To find the biaxial strain in the (0001) plane giving Ga4Se3S (R3m) a volume per atom of 23.973 Å³ (tolerance 0.060 Å³), a series of BLYP+D3(BJ) calculations was carried out in SIESTA 5.4.2. Calculations are available only at -1.6, -0.8, 0, +0.8 and +1.6 %.

Starting at 0 %, the result is 23.820 Å³.

At this stage the result is too low. It is known that stretching a crystal usually gives it more volume, so the search moved to +0.8 %, which gave 24.104 Å³.

The search stops here with no setting inside the tolerance. Between the neighbouring settings 0 % and +0.8 % the result passes 23.973 Å³, and a straight line through the two results reaches it at roughly +0.43 %. The closest actual result is that of +0.8 %, 24.104 Å³.